Selecting from crystals that contain strontium by elastic constant C44

From a set of 10 crystals that contain strontium, a crystal with an elastic constant C44 of 49.3 GPa, within 2.0 GPa, is to be found. For this, r2SCAN calculations in VASP 6.6.1 are carried out on one candidate after another. Earlier calculations provide the formation energy for every candidate. These values are given in the following table.

| candidate | formation energy (eV/atom) |
|---|---|
| SrAlSiH (P3m1) | -0.5273 |
| SrPb2 (CdI2 type) | -0.5290 |
| SrS (rock salt) | -2.4681 |
| SrSn2 (P6/mmm) | -0.4703 |
| SrCu2S2 (I4/mmm) | -1.0727 |
| SrCdO2 (P4/mmm) | -2.0909 |
| BaSrNb2O6 (Fm-3m) | -3.1555 |
| SrAuO2 (P4/mmm) | -1.6196 |
| Sr3PbO (Pm-3m) | -1.6610 |
| SrSiO3 (cubic perovskite) | -3.0250 |

In earlier results for crystals that contain strontium, the formation energies and elastic constants C44 mostly move in opposite directions: a higher formation energy goes with a lower elastic constant C44. The search draws on this. The first crystal taken up is SrAuO2, and its elastic constant C44 is found to be 25.3 GPa. As the value is too low, a candidate with a lower formation energy is selected, namely Sr3PbO, with -1.6610 eV/atom. Its result is 41.2 GPa. To bring the result up, a candidate with a lower formation energy is needed. The next calculation is for SrCdO2, with a formation energy of -2.0909 eV/atom, and gives 56.0 GPa. After three runs, the search ends without a crystal at the target of 49.3 GPa. The results obtained and the search rule place the expected formation energy between -2.0909 eV/atom and -1.6610 eV/atom, but no candidate that remains untested lies in that range. The nearest value was recorded for SrCdO2, at 56.0 GPa.